### Finding the thickness of a film with (100) faces that gives SiO2 (rutile) the ionisation energy we want

At what thickness of a film with (100) faces does the ionisation energy of SiO2 (rutile) reach 10.669 eV, to within 0.020 eV? In this example we answer that question with PBE0@PBE calculations in GPAW. These calculations start from crystal structures that had been relaxed with another method, namely PBE. You cannot pick any setting you like, though. A run can be carried out at 4.2, 8.5, 12.7 and 16.9 Å only.

Starting at 16.9 Å, we obtain 10.312 eV. As the first run was made at an end of the range and fell short, there is just one direction left to explore. Trying 12.7 Å gives 10.347 eV.

We are getting closer, but not yet there. Going further, to 8.5 Å, gives 10.428 eV. That step was in the right direction but fell short, so we continue to 4.2 Å, which gives 10.668 eV. This lies within the tolerance, so the search is finished after four runs.